## Ti3AlC2 (P6_3/mmc): setting the volume per atom by changing the biaxial strain in the (0001) plane

At which biaxial strain in the (0001) plane does the volume per atom of Ti3AlC2 (P6_3/mmc) reach 12.28 Å³, within 0.03 Å³? Calculations with PBEsol in VASP answer this. Only the values -1.5, -0.75, 0, +0.75 and +1.5 % can be sampled in the calculations.

A first run at +0.75 % yields 12.58 Å³.
The last value was too high. It is known that stretching a crystal usually gives it more volume. This points to 0 % as the next setting. The run gave 12.43 Å³.
The last two runs, joined by a straight line, point to about −0.75 %. At −0.75 %, the nearest available setting, the result is 12.29 Å³.
This value is close enough to the target. The search is complete after three runs.